# Which strain along a shortest lattice vector under uniaxial stress gives MoS2 (single layer) the wanted minimum direct gap

The task is to find the strain along a shortest lattice vector under uniaxial stress that brings the minimum direct gap of MoS2 (single layer) to 2.14 eV within 0.01 eV. I use HSE06 in Quantum ESPRESSO for each run. I did not relax the structures again, as this had been done beforehand with PBE. I can only carry out calculations at -1.5, 0, +1.5 and +3 % and at no other setting.

I start at 0 %, which gives 2.16 eV.
Since the result is too high and a single run shows no direction, I add a run at +3 %. It yields 2.01 eV.
Between 0 % and +3 % the result passes the target, so my next run is at +1.5 %. It yields 2.09 eV.
The results for 0 % and +1.5 % lie on either side of the target of 2.14 eV, and there is no setting between them. Neither is within the tolerance. The closer one is 0 %, with 2.16 eV. By linear interpolation the target corresponds to about +0.4 %.